Target lattice parameter a for MgSiN2 (Pna2_1): a scan over share of N replaced by Se

We seek the share of N replaced by Se for which the lattice parameter a of MgSiN2 (Pna2_1) equals 5.43 Å within 0.01 Å. The calculations are done with r2SCAN using the unnamed plane-wave code. Only the settings 0, 3.12, 6.25 and 12.5 % were available for the runs.

Run one is at 3.12 %, with a result of 5.34 Å.

The target is higher than this. A second point at 6.25 % is taken to find the direction. It returns 5.43 Å. This value meets the target of 5.43 Å within the tolerance. The search is complete.